This search concerned the pressure needed for Na2La2SbCl5 (I4/mmm) to reach a lattice parameter c of 17.0934 Å, within 0.0600 Å. The lattice parameter c was calculated with SevenNet-l3i5+D3(BJ), using SevenNet. Only the settings 0, 2, 4, 6 and 8 GPa were available for the runs.

Starting at 0 GPa, the first result was 17.6864 Å. At this stage the result was too high. It is known that pressure usually shortens the lattice parameters, so the search moved to 2 GPa. There the value was 17.2539 Å. Continuing in the same direction as the last step, a run at 6 GPa gave 16.7502 Å. A straight line through the last two runs reached the target at about 3.3 GPa. The nearest available setting was 4 GPa, which gave 16.9719 Å. No setting met the tolerance. The neighbouring settings 2 GPa and 4 GPa bracketed the target of 17.0934 Å, and the nearer result came from 4 GPa, at 16.9719 Å. Linear interpolation between them placed the target at about 3.1 GPa.

For reference, the runs were gathered in the following table in chronological order.

```
pressure (GPa)	c (Å)
0	17.6864
2	17.2539
6	16.7502
4	16.9719
```